We have 11 crystals of space group I-42m and want the one whose maximum zone-centre phonon frequency without LO shift is 773 cm⁻¹, give or take 20 cm⁻¹. Each candidate is calculated separately with SevenNet-0 in SevenNet 0.13.0.

Here are the mean nearest-neighbour distances of the candidates, taken from calculations done before:

<table>
<tr><th>candidate</th><th>mean nearest-neighbour distance (Å)</th></tr>
<tr><td>ZnCu2PbS4</td><td>2.362</td></tr>
<tr><td>KLaSn2O6</td><td>2.193</td></tr>
<tr><td>NaLaSn2O6</td><td>2.167</td></tr>
<tr><td>CaZrAl2Se6</td><td>2.603</td></tr>
<tr><td>BaAl2SnO6</td><td>2.044</td></tr>
<tr><td>LiLaSn2O6</td><td>2.151</td></tr>
<tr><td>BaZrAl2O6</td><td>2.041</td></tr>
<tr><td>LaAl2BiO6</td><td>2.034</td></tr>
<tr><td>Li2HgSiTe4</td><td>2.634</td></tr>
<tr><td>SrTiAl2O6</td><td>1.975</td></tr>
<tr><td>Zr3HfS8</td><td>2.576</td></tr>
</table>

A rule of thumb from earlier work on crystals of space group I-42m: where the mean nearest-neighbour distance is larger, the maximum zone-centre phonon frequency without LO shift is mostly lower. This guides the choice here.

1. Starting with BaAl2SnO6, the result is 662 cm⁻¹.
2. We are below the target, so I chose SrTiAl2O6, which has a smaller mean nearest-neighbour distance (1.975 Å). The calculation gives 807 cm⁻¹.
3. Fitting a straight line to the last two results gives a mean nearest-neighbour distance of about 1.991 Å. The remaining candidate closest to that is LaAl2BiO6 (2.034 Å), and it comes out at 721 cm⁻¹.

So the search ends without a hit. Going by the results so far and the rule that guided the search, the crystal we want should have a mean nearest-neighbour distance between 1.975 Å and 2.034 Å, but none of the candidates left untried falls in that window. The closest we got was SrTiAl2O6's, at 807 cm⁻¹, after three runs.